Task: find which of 11 crystals that contain zinc has a Young's modulus of 68 GPa, within 4 GPa. Young's modulus is calculated one candidate at a time with SevenNet-0 in SevenNet.

The candidates and their mean nearest-neighbour distances, from earlier calculations:

| candidate | structure | mean nearest-neighbour distance (Å) |
|---|---|---|
| ZnGe2O5 | P-1 | 1.83 |
| ZnSnO3 | C2/m | 1.99 |
| Zr6ZnPd | Pm-3 | 2.83 |
| Zn3Cu2O5 | R3m | 1.98 |
| Y3ZnTlP4 | P-43m | 2.64 |
| Zn2SeS | R3m | 2.39 |
| ZnHg2Te2S | Imm2 | 2.66 |
| Mg3ZnS4 | Pm-3m | 2.60 |
| ZnFeCo2 | Heusler | 2.48 |
| ZrZn2Cu3 | P-3m1 | 2.54 |
| ZnBeS2 | R-3m | 2.39 |

Among crystals that contain zinc, a larger mean nearest-neighbour distance has mostly gone with a lower Young's modulus in earlier results. The search uses this to choose candidates.

1. Candidate one, Y3ZnTlP4, yields 18 GPa.
2. The result is below target. Next is Zn2SeS, with a smaller mean nearest-neighbour distance of 2.39 Å, giving 68 GPa.

That meets the target within the tolerance. This crystal is the one sought, and the search ends here.